We look among 16 films with (0001) faces for an ionisation energy of 7.295 eV within 0.200 eV, calculating one candidate after another with r2SCAN in VASP 6.6.1. Structures: relaxed with PBEsol before these calculations. Each candidate's band gap, taken from earlier calculations, is listed below.

| candidate | crystal structure | film | band gap (eV) |
|---|---|---|---|
| Ge(0001) | P6_3/mmc | 6.6 Å, H-capped | 1.0 |
| Rh2O3(0001) | R-3c | 6.9 Å | 0.5 |
| In2O3(0001) | R-3c | 9.7 Å | 1.9 |
| Si15Sb2N18(0001) | – | 7 Å, Sb at the surface | 1.8 |
| Al2S3(0001) | R-3c | 8.2 Å | 2.9 |
| Ge15As2N18(0001) | – | 8 Å, As at the surface | 1.2 |
| SnO2(0001) | P3_121 | 6.3 Å | 1.9 |
| SiO2(0001) | P3_121 | 5.5 Å | 4.1 |
| GeO2(0001) | P3_221 | 5.7 Å | 2.6 |
| CO2(0001) | P3_121 | 6.1 Å | 5.7 |
| Te(0001) | P3_221 | 11.9 Å | 0.3 |
| CaPb2Sb2(0001) | – | 8 Å, Pb at the surface | 0.2 |
| Al2O3(0001) | P3_121 | 11.0 Å | 4.2 |
| Ba9GaIn2N9(0001) | – | 8 Å, In at the surface | 0.9 |
| Ge3N4(0001) | P6_3/m | 4.6 Å | 0.6 |
| Bi2O3(0001) | R-3c | 9.2 Å | 2.4 |

Among films with (0001) faces, a larger band gap has mostly gone with a higher ionisation energy in earlier results, and the choice follows this. Rh2O3(0001) comes first and yields 5.018 eV. The result is too low. Bi2O3(0001), with the larger band gap of 2.4 eV, follows and gives 4.106 eV. The rule of thumb fails for Bi2O3(0001): its result is further from the target. Band gap does not settle it, so the search continues. Since the result is too low, the search turns to CO2(0001), whose band gap is larger at 5.7 eV. Its result is 9.666 eV. By a straight line through the last two results, the target lies at a band gap of about 4.3 eV, so Al2O3(0001) (4.2 eV) is next: 7.336 eV. This is the crystal sought. The search took four runs.